Runs with r2SCAN+D3(BJ) in VASP are used to find the pressure at which AlGaBN3 (Cm) has a volume per atom of 8.888 Å³, to within 0.030 Å³. Calculations are available only at the following settings: 0, 4, 8 and 16 GPa.

The first run, at 0 GPa, gives 9.250 Å³.

The next run uses 8 GPa and gives 8.896 Å³. This choice follows from the value so far being too high, since pressure lowers the volume per atom. The result agrees with the target of 8.888 Å³ within the tolerance, so the search stops here.